Reaching a chosen band gap in ZrSn2S6 (single layer) by adjusting share of S replaced by Se

The question here concerns ZrSn2S6 (single layer): what share of S replaced by Se brings its band gap to 0.73 eV, give or take 0.03 eV? Calculations with PBEsol, carried out in VASP 6.6.1, provide the answer. For this question we are restricted to runs at 0, 16.7, 50, 83.3 and 100 %.

Starting at 100 %, we obtain 0.23 eV. An extreme setting was used for the first run, and the value it produced is too low. This leaves settings on one side only, and the natural next step is 50 %. That run gives 0.46 eV.

The previous step moved toward the target without reaching it. We therefore continue to 16.7 %, where the result is 0.74 eV. With this result inside the tolerance, the search stops, having taken three runs in total. The runs, interpolated, put the setting for exactly 0.73 eV at approximately 17.9 %.